Which of 11 crystals that contain scandium has a formation energy of -0.5874 eV/atom, within 0.1000 eV/atom? We calculate the formation energy for one candidate at a time with PBEsol in VASP. For each candidate, the mean nearest-neighbour distance is known from earlier calculations. The table shows these values.

```
candidate    structure  mean nearest-neighbour distance (Å)
Sc2Ga3BiN6        P3m1                               2.1990
Sc2MnS3           Immm                               2.5370
LaMgScO4          I4mm                               1.9743
Sc2Al2GaN5        R-3m                               2.1155
Sc2AlGaInN5       Imm2                               2.1335
ScIn3O6             Cm                               2.0726
BaScNbPbO6          R3                               2.1348
ScInPN             R3m                               2.2609
La3Sc2TiO9        Cmmm                               2.0946
ScMn2AlAs         I4mm                               2.4923
Sc3In3WO12          R3                               2.0077
```

Among crystals that contain scandium, a larger mean nearest-neighbour distance mostly goes with a higher formation energy. Earlier results show this, and the search uses it. We start with Sc2AlGaInN5. It gives -1.0400 eV/atom. Below the target, so we move to a larger mean nearest-neighbour distance. Sc2Ga3BiN6 has 2.1990 Å and gives -0.5772 eV/atom. This crystal is the match. The search took two runs.